This section looks for the share of Sn replaced by Pb that brings the volume per atom of Si8GeSn3 (Cm) to 24.23 Å³ within 0.07 Å³. Each run is a MACE-MPA-0 calculation in MACE. Runs can only be done at the following settings: 0, 33.3, 66.7 and 100 %.

The first setting is 100 %, which gives 25.05 Å³. The first run used the setting at one end of the range, and its result was already too high. That leaves only the settings on one side, so the next run uses 66.7 %, which gives 24.67 Å³.

Fitting a straight line to the last two points gives about 28 %. The closest setting we can use is 33.3 %, with a result of 24.41 Å³. A linear estimate from the last two runs points to about 10 %. We take 0 %, the closest available setting, and get 24.08 Å³. Between 0 % and 33.3 % there is no further setting to try, and neither of them lands within the tolerance of the target. Of the two, 0 % comes closest with 24.08 Å³. If we draw a straight line between the results, 24.23 Å³ is reached at about 15 %.

The following table gives each run mentioned so far, in the order in which it was made.

| share replaced (%) | volume per atom (Å³) |
|---|---|
| 100 | 25.05 |
| 66.7 | 24.67 |
| 33.3 | 24.41 |
| 0 | 24.08 |